Adjusting the biaxial strain in the (100) plane to set the maximum atomic spin moment of CePtSi2 (Cmcm)

At which biaxial strain in the (100) plane does the maximum atomic spin moment of CePtSi2 (Cmcm) reach 0.305 μB, within 0.005 μB? Calculations with PBE in VASP answer this. We are restricted to the settings -1, -0.5, 0, +0.5 and +1 %, since these are the only ones for which calculations can be run.

At 0 %, the starting point, the result is 0.363 μB. Since the value is too high and a single run gives no direction, a further run follows at +0.5 %. It gives 0.389 μB.

A straight line through the last two points meets the target at about −1.12 %. The nearest available setting, −1 %, yields 0.308 μB. The target of 0.305 μB is thus met within the tolerance, and the search ends.

For reference, the runs are gathered below in the sequence in which they were performed.

```
strain (%),max. spin moment of an atom (μB)
0,0.363
0.5,0.389
-1,0.308
```